The target is a volume per atom of 14.669 Å³ for AlMo3 (Pm-3n), within 0.030 Å³. To find the pressure that gives it, runs with PBEsol in Quantum ESPRESSO were made. Calculations can only be run at 0, 3, 6 and 12 GPa.

At 0 GPa, the first run gives 14.856 Å³. It is known that pressure lowers the volume per atom. As the current value is too high, the next setting is 6 GPa, and it gives 14.506 Å³. Drawing a straight line through the last two results puts the target near 3.2 GPa, so the next run is at 3 GPa. It gives 14.675 Å³. That is close enough to 14.669 Å³, so the search stops after three runs.